The question is which of 9 films that contain aluminium has a work function of 4.132 eV, within 0.040 eV. The work function is calculated for one candidate at a time with PBE in VASP. The following table shows the mean nearest-neighbour distance of the candidates, as obtained in earlier calculations.

| candidate | crystal structure | film | mean nearest-neighbour distance (Å) |
|---|---|---|---|
| Al2CoCu(010) | Pmc2_1 | 5.1 Å | 2.434 |
| Al2Ni(001) | Immm | 4.0 Å | 2.610 |
| Al2PtIr(110) | P4/mmm | 4.1 Å | 2.622 |
| AlCuAg(11-20) | R3m | 5.7 Å | 2.519 |
| Al4GaN5(100) | C2/m | 8.4 Å | 1.907 |
| Al3Cu2(0001) | P-3m1 | 15.2 Å | 2.499 |
| Al4P2SeS2(11-20) | – | 8 Å, Se at the surface | 2.354 |
| Al2Cu(110) | – | 8 Å, Al at the surface | 2.517 |
| Ti4AlSi3(001) | – | 10 Å, Al at the surface | 2.503 |

Among films that contain aluminium, the mean nearest-neighbour distance and the work function have mostly moved in opposite directions in earlier results: where the mean nearest-neighbour distance is larger, the work function is usually smaller. The search uses this as a guide.

First candidate: Al4GaN5(100), with a work function of 5.159 eV.

That is too high, so the next candidate should have a larger mean nearest-neighbour distance: Al4P2SeS2(11-20), with 2.354 Å. It gives 5.557 eV.

Al4P2SeS2(11-20) does not follow the rule of thumb: its result moved away from the target. So mean nearest-neighbour distance is not the whole story. The search goes on. Since the value is too high, a larger mean nearest-neighbour distance is needed. Al2Ni(001) has 2.610 Å and gives 4.141 eV.

That matches the target of 4.132 eV, and the search stops after three runs.